## Finding the strain along [100] under uniaxial stress for a target volume per atom in VMnP2 (Pmn2_1)

The task is to find the strain along [100] under uniaxial stress that gives VMnP2 (Pmn2_1) a volume per atom of 11.95 Å³. The result may differ from the target by 0.01 Å³. Each run uses PBEsol in GPAW. Calculations are available only at -3, -2, -1 and 0 %.

The first setting tried is 0 %. The calculation gives 12.12 Å³.
The current value is too high. From physics, stretching a crystal usually gives it more volume. The search therefore moves to -1 %. This run gives 12.07 Å³.
The last two runs define a straight line. That line meets the target at about -3.4 %. The next run is at the nearest available setting, -3 %, and gives 11.95 Å³.
This is within the tolerance of the target. The search stops here.